Using LDA in VASP 6.6.1, we calculate the band gap of 14 crystals that contain gallium one by one until one reaches 1.336 eV within 0.100 eV.

The mean atomic mass of each candidate is already known:

| candidate | mean atomic mass (u) |
|---|---|
| Cs2GaFeS4 (C2) | 64.95 |
| Al2GaInP4 (P3m1) | 45.30 |
| Ga2SbP (R-3m) | 73.05 |
| Ga3InCu4O8 (C2/m) | 44.14 |
| Sc3GaO6 (R3) | 30.06 |
| Ga5As3P2 (I-4m2) | 63.53 |
| GaCuSe2 (P-4m2) | 72.80 |
| LuGaO3 (R3c) | 58.54 |
| Al2Ga3As2P3 (Cm) | 50.59 |
| AlGa4In3Sb8 (R3m) | 101.53 |
| Ga2SbAsN2 (P3m1) | 60.69 |
| AlGaIn2Sb2As2 (Pmm2) | 89.96 |
| Mn3GaN (Pm-3m) | 49.71 |
| GaInO3 (R-3) | 46.51 |

In earlier results for crystals that contain gallium, the band gap is mostly smaller where the mean atomic mass is higher. This is used to pick candidates.

Run 1, GaInO3: 1.911 eV. The result is above the target, so the next candidate has a higher mean atomic mass. Al2Ga3As2P3, at 50.59 u, gives 1.314 eV. This crystal is therefore the one looked for. Search complete after two runs.